The pressure of SrO (rock salt) as a function of volume per atom

To establish the volume per atom that gives SrO (rock salt) a pressure of -0.1 GPa, within 0.4 GPa, a series of RPBE calculations is run in the unnamed plane-wave code. Calculations are available only at 16.664, 16.901, 16.971, 17.187, 17.577 and 18.163 Å³.

Starting at 16.971 Å³, the calculation gives 6.0 GPa. So far the result is too high. It is known that a smaller volume means a higher pressure. The search therefore moves to 17.577 Å³, and the result there is 2.7 GPa.

The last two results, joined by a straight line, point to about 18.091 Å³. The nearest available setting is used, at 18.163 Å³, and gives 0.0 GPa. This is within the tolerance of the target, and the search ends here.